We look for the share of O replaced by Br at which the maximum gap near the Fermi level of BaO (NiAs type) reaches 2.301 eV within 0.006 eV, and answer this with PBEsol calculations in CP2K. For the structures, we rely on a prior relaxation with r2SCAN. The available settings are 0, 2.78, 4.17 and 6.25 %, and no others.

A first calculation at 6.25 % gives 2.329 eV. A first result above the target at the outermost setting leaves only one direction open. The search therefore turns to 4.17 % and finds 2.298 eV. The value falls within the tolerance, and the search concludes here.